### MgZnO2 (P4/mmm): strain along [100] under uniaxial stress for a specified mean nearest-neighbour distance

This search finds the strain along [100] under uniaxial stress for which MgZnO2 (P4/mmm) reaches a mean nearest-neighbour distance of 2.1010 Å, with a tolerance of 0.0020 Å. Runs use PBE+D3 in CP2K. Permitted settings for the runs are -4.5, -3, -1.5 and 0 %. Intermediate values are not available.

A first calculation at 0 % yields 2.1400 Å. Stretching a crystal usually moves its atoms apart. As the value is too high, −1.5 % is the next setting to try. It gives 2.1262 Å. A straight line through the last two runs reaches the target near −4.2 %. The nearest available setting, −4.5 %, gives 2.1005 Å. With this result inside the tolerance, the search ends. It took three runs.